The question was which of 9 films with (11-20) faces would reach an electron affinity of 4.4 eV, to within 0.1 eV. To answer it, the electron affinity was calculated for one candidate after another with PBE, using VASP 6.6.1. All crystals had first been relaxed with PBEsol, and these structures were then used for the calculations. The following table gives the band gap of the candidates, which had been calculated earlier.

```
candidate	crystal structure	film	band gap (eV)
ScAlN2(11-20)	P3m1	10.0 Å	2.194
ZnSiP2(11-20)	P3m1	3.7 Å	1.576
Cd2PCl(11-20)	–	9 Å, P at the surface	0.952
Al2GaAs3(11-20)	P3m1	8.0 Å	1.061
Cd2SeS(11-20)	P3m1	4.2 Å	2.282
AgHF2(11-20)	R-3m	3.7 Å	2.527
Cd5TeSeS3(11-20)	R3m	6.4 Å	1.599
ZnSiN2(11-20)	R-3m	5.6 Å	1.097
Mg2Zn2CdS5(11-20)	R3m	3.9 Å	2.609
```

Earlier results for films with (11-20) faces showed that those with a larger band gap mostly had a smaller electron affinity, and this was used to guide the choice of candidates.

The search began with Cd2SeS(11-20). Its electron affinity came out as 3.7 eV.

This was too low, so a crystal with a smaller band gap was chosen next: Cd5TeSeS3(11-20), whose band gap was 1.599 eV. It gave 4.0 eV.

The value was too low. The next candidate therefore had a smaller band gap: ZnSiN2(11-20), with 1.097 eV, which gave 4.2 eV.

Because the result was too low, the search turned to a smaller band gap. Cd2PCl(11-20), with a band gap of 0.952 eV, gave 4.4 eV.

This was the crystal that was being looked for, so the search ended.